Calculations with PBE+D3 in CP2K are used to search 10 crystals that contain arsenic for one whose density comes to 2.843 g/cm³, allowing a deviation of 0.080 g/cm³, with one candidate calculated at a time.

The search can draw on the mean atomic mass, known for every candidate and set out in the table below.

```
candidate            mean atomic mass (u)
Al3BSb2As2 (Pmm2)                      61
AlAs (wurtzite)                        51
GaIn3Sb2As2 (P-4m2)                   101
Al3AsP2 (C222)                         36
AlInSbAs (R3m)                         85
Ga2AsN (P3m1)                          57
Al5Ga2As5P2 (R3m)                      51
In4SbAs2P (P-42m)                      95
AlGa2InBiSbAs2 (Pm)                    95
Al2GaAs3 (P3m1)                        58
```

Previous results for crystals that contain arsenic suggest a common trend: where the mean atomic mass is higher, the density is mostly higher as well, and the search draws on this.

The first candidate is GaIn3Sb2As2, and its density is calculated to be 5.415 g/cm³.

Since this is too high, a crystal with a lower mean atomic mass is taken next: Al3AsP2, with a mean atomic mass of 36 u, which gives 2.816 g/cm³.

This is accordingly the crystal that the search set out to find.